# GaInSeS (single layer): finding the biaxial strain in its plane that gives a wanted minimum direct gap

We looked for the biaxial strain in its plane at which the minimum direct gap of GaInSeS (single layer) comes to 2.205 eV, allowing a tolerance of 0.010 eV. Each run used PBEsol in GPAW. Calculations are available only at the following settings: -0.75, 0, +0.75 and +1.5 %.

Starting from 0 %, the first result is 2.326 eV. That is too high, and one run alone does not show which way to move, so a second run was made at +1.5 %. It gives 2.201 eV. This is within the tolerance of the target, so the search stops here after two runs. Interpolation between the runs gives about +1.452 % as the setting for exactly 2.205 eV.